# Search over thickness of a film with (110) faces for the target mean nearest-neighbour distance of SiTe2 (I-42d)

At which thickness of a film with (110) faces does the mean nearest-neighbour distance of SiTe2 (I-42d) reach 2.43 Å, within 0.01 Å? We answer this with PBEsol calculations in GPAW. Only the settings 6.7, 11.1, 15.5 and 20 Å are available for runs.

The first run, at 15.5 Å, gives 2.48 Å. The value lies above the target. A single run gives no direction, so we try 11.1 Å next and obtain 2.46 Å. Continuing in the same direction, we run at 6.7 Å, which returns 2.42 Å. This value falls within the tolerance, and the search concludes.